The task is to find, among 11 crystals that contain tungsten, a crystal whose formation energy is -0.962 eV/atom to within 0.030 eV/atom. Candidates are computed one by one with PET-OMat-S+D3(BJ) in UPET.

We already have the volume per atom for each candidate from previous calculations:

| candidate | structure | volume per atom (Å³) |
|---|---|---|
| WMo3S8 | Cmcm | 17.5 |
| W3MoTe2Se4S2 | Pm | 20.5 |
| WMoTe4 | P-6m2 | 24.3 |
| W2TeSe3 | Imm2 | 21.3 |
| Cu2WSe2S2 | P2 | 21.8 |
| WSeS | P6_3mc | 18.7 |
| WMo4S10 | Cm | 17.5 |
| W2TeSe3 | P-3m1 | 21.0 |
| W4Se3S5 | Cm | 18.4 |
| W2MoS6 | Cm | 17.6 |
| W3MoTeSe4S3 | Pm | 19.6 |

The choice is guided by what earlier results show for crystals that contain tungsten, namely that a larger volume per atom mostly comes with a higher formation energy. Our first choice is Cu2WSe2S2. Its formation energy is -0.341 eV/atom. That is too high, so next we take a crystal with a smaller volume per atom: WMo3S8, whose volume per atom is 17.5 Å³. It gives -0.996 eV/atom. The linear estimate from the last two results places the target near a volume per atom of 17.7 Å³. The closest remaining candidate is W2MoS6, at 17.6 Å³, which yields -0.970 eV/atom. The search is therefore over: this crystal meets the requirement.